At which strain along [010] under uniaxial stress does the band gap of Si2N2O (Cmc2_1) come to 4.933 eV, within 0.004 eV? Calculations with PBEsol in VASP give the answer. Results can be looked up for the settings 0, +1, +2 and +3 %, but not for any intermediate setting.

Starting at +2 %, we obtain 4.885 eV.

Too low. Since one point says nothing about the direction, we make a second run at +1 %, which gives 4.912 eV.

A straight line through the last two runs reaches the target at about +0.2 %. The nearest setting available is 0 %, which gives 4.936 eV.

This meets the target within the tolerance. In total the search took three runs.